### Adjustment of the pressure to reach a chosen lattice parameter a for B2PN (P-6m2)

At what pressure does the lattice parameter a of B2PN (P-6m2) reach 2.914 Å, to within 0.001 Å? This is answered with a series of PET-OMat-S+D3(BJ) calculations in UPET. The permitted settings are fixed at 0, 1, 2 and 4 GPa, and no other values can be requested.

At 0 GPa, the initial run yields 2.919 Å.

At this point the result is too high. It is known that pressure usually shortens the lattice parameters, so the search moves to 1 GPa, obtaining 2.914 Å.

With this value inside the tolerance, the workflow finishes.